The question addressed is at which pressure the volume per atom of BaCaZrHfO6 (Pmmm) reaches 13.606 Å³, within 0.030 Å³. This is answered by PBEsol calculations in VASP. The runs are limited to 0, 3, 6 and 9 GPa, and no other settings can be calculated.

A first run was made at 0 GPa, giving 14.060 Å³.

Because pressure lowers the volume per atom, a value that is too high indicates on which side the next setting should lie. The run is therefore made with 6 GPa. It gives 13.605 Å³.

As the target is reached within the tolerance, the search is stopped. Two runs were made in all.

Interpolation between the runs places the exact value of 13.606 Å³ at about 5.99 GPa.